## Search over biaxial strain in the (0001) plane for the target volume per atom of W3Mo (R-3m)

At which biaxial strain in the (0001) plane does the volume per atom of W3Mo (R-3m) reach 16.31 Å³, within 0.03 Å³? We answer this with r2SCAN calculations in VASP 6.6.1. The available runs cover -1, 0, +1 and +2 % and no other settings.

A first run at 0 % returns 15.91 Å³. Because stretching a crystal usually gives it more volume, a result that is too low points to +2 % as the next setting. That run gives 16.29 Å³. This value falls within the tolerance, and the search concludes.